Searching germanium-doped crystals for a wanted substitution energy

Our aim was to find a candidate among 9 germanium-doped crystals with a substitution energy within 0.06 eV of −0.56 eV. The calculations were done one crystal at a time in VASP with PBE.

We start from the changes in volume per atom of the candidates, which were calculated before:

```
candidate   crystal structure                      defect  change in volume (%)
AlBi3O6                    R3  Ge-doped, cell of 30 atoms                  −0.3
SiPb                 wurtzite  Ge-doped, cell of 36 atoms                  −1.9
InPt5P                 P4/mmm  Ge-doped, cell of 28 atoms                   0.9
TaNO                   P2_1/c  Ge-doped, cell of 24 atoms                   7.0
SrAg2Si2               I4/mmm  Ge-doped, cell of 25 atoms                   0.7
ScInN2                  P-3m1  Ge-doped, cell of 36 atoms                  −1.4
Ca3Hg3As2P                 P3  Ge-doped, cell of 27 atoms                   0.0
SnSiO4                 C222_1  Ge-doped, cell of 24 atoms                  −2.7
InAgO2               P6_3/mmc  Ge-doped, cell of 32 atoms                  −1.7
```

Earlier results for germanium-doped crystals show that those with a larger change in volume per atom mostly have a higher substitution energy. We used this to guide which candidate to try. We started with Ge-doped TaNO, which gives 7.22 eV. This is higher than we want, so we went to Ge-doped SnSiO4, whose change in volume per atom of −2.7 % is smaller. We get −0.86 eV. A straight line through the last two results puts the target at a change in volume per atom of about −2.3 %. Of the candidates left, Ge-doped SiPb comes nearest (−1.9 %), and it gives −0.55 eV. So this is the crystal we were looking for.